### Which of the crystals of four elements has the maximum zone-centre phonon frequency without LO shift I want?

My aim was a crystal with a maximum zone-centre phonon frequency without LO shift of 344.0 cm⁻¹, within 20.0 cm⁻¹, chosen from 11 crystals of four elements. I calculated each candidate's maximum zone-centre phonon frequency without LO shift in turn with LDA in CP2K. I started from earlier calculations, which provide the volume per atom of every candidate, as listed below.

| candidate | volume per atom (Å³) |
|---|---|
| AlSbPN (P3m1) | 18.3 |
| SbAsTeSe2 (R3m) | 25.2 |
| AlGaB2N4 (P-42m) | 8.0 |
| Ca6GeSnO2 (P4/mmm) | 20.6 |
| SnBiSbSe4 (I-4m2) | 27.4 |
| GeBiSbTe4 (I-4m2) | 31.2 |
| SbAsTe2Se (P2_1/m) | 27.5 |
| Ge2SnTe2Se (P3m1) | 25.9 |
| GeSnBi2Te5 (R3m) | 31.4 |
| GaIn3Se3S (P3m1) | 26.2 |
| Ga2InSbN4 (P-42m) | 13.9 |

In earlier results for crystals of four elements, a larger volume per atom is mostly paired with a lower maximum zone-centre phonon frequency without LO shift. I used that pattern to decide which candidate to try.

The search opens with GeBiSbTe4, whose maximum zone-centre phonon frequency without LO shift turns out to be 111.1 cm⁻¹.

Since the value is too low, I chose SbAsTeSe2, with a volume per atom of 25.2 Å³, which is smaller. The result is 207.8 cm⁻¹.

Drawing a straight line through the last two results, I expect the target near a volume per atom of 16.7 Å³. The closest candidate left is AlSbPN, at 18.3 Å³, which gives 610.5 cm⁻¹.

The linear estimate from the last two results is a volume per atom of about 22.9 Å³. Ca6GeSnO2, with 20.6 Å³, is nearest among those left and gives 384.6 cm⁻¹.

So the trail goes cold. The rule behind my search, read together with the values already in hand, points to a volume per atom somewhere from 20.6 Å³ to 25.2 Å³. None of the untried crystals has one there. Of everything I computed, Ca6GeSnO2 came nearest, with 384.6 cm⁻¹.